## Searching crystals of three elements for a target minimum direct gap

We now ask which of 11 crystals of three elements has a minimum direct gap of 2.67 eV, within 0.08 eV, calculating the minimum direct gap for one candidate at a time with PBEsol+D3(BJ) in GPAW 26.7.0. All crystal structures had first been relaxed with r2SCAN, and the calculations were then carried out on those structures. The mean atomic mass of each candidate is known beforehand and is listed below.

| candidate | mean atomic mass (u) |
|---|---|
| Ga5As4P (Imm2) | 67.9 |
| CdAl2O4 (spinel) | 32.9 |
| Zn5HgTe6 (Pm) | 107.8 |
| MgCdSe2 (P3m1) | 73.7 |
| Zn4BeSe5 (I-4) | 66.5 |
| BeCd4Se5 (I-4) | 85.4 |
| LiInTe2 (P3m1) | 94.2 |
| Zn2CdTe3 (Cmc2_1) | 104.3 |
| GaAlN2 (P-4m2) | 31.2 |
| SrSnO3 (P6_3mc) | 50.9 |
| Cd2TeSe (I-42d) | 107.8 |

Since earlier results for crystals of three elements mostly pair a higher mean atomic mass with a smaller minimum direct gap, we can use the mean atomic mass to steer the search among these candidates. Our first choice is LiInTe2, for which we obtain 0.97 eV. To raise the result, a candidate with a lower mean atomic mass is selected: GaAlN2 (31.2 u), giving 2.88 eV. By a linear estimate from the last two results, the target should lie at a mean atomic mass of about 38.1 u. The candidate left that comes nearest is CdAl2O4, with 32.9 u, and its result is 2.71 eV. With this result inside the tolerance, we have found the crystal we were looking for.